## Searching crystals of 5 elements for a target band gap

Using r2SCAN in VASP, candidates from 11 crystals of 5 elements are calculated one after the other until one has a band gap within 0.100 eV of 5.088 eV. Structures were relaxed beforehand with PBE. For guidance, the table gives the known mean atomic mass of every candidate.

```
candidate      structure  mean atomic mass (u)
YScSiGeO7             P1                  31.5
Cs2GaTlCl3F3         R3m                  70.3
In6SbAsP2N2         P3m1                  81.3
TaCuAg2Te2S2        Cmm2                  97.4
Al2Ga2InAs4P          Cm                  63.9
InCd2SbS4Br2          Cm                  74.9
BaCaYNbO6          F-43m                  45.5
SrZrSnPbO6            Pm                  60.1
LiAgSnSbAs          Pmm2                  86.0
BaSrHfNbO6          Pmmm                  59.2
Al4In4Sb4AsP3        R3m                  76.4
```

Earlier results for crystals of 5 elements show that those with a higher mean atomic mass mostly have a smaller band gap. This guides the choice among the candidates.

1. Starting with LiAgSnSbAs, the result is 0.000 eV.
2. Too low. Next is YScSiGeO7, which has a lower mean atomic mass (31.5 u), giving 5.095 eV.

After two runs, YScSiGeO7 hits the target of 5.088 eV with 5.095 eV.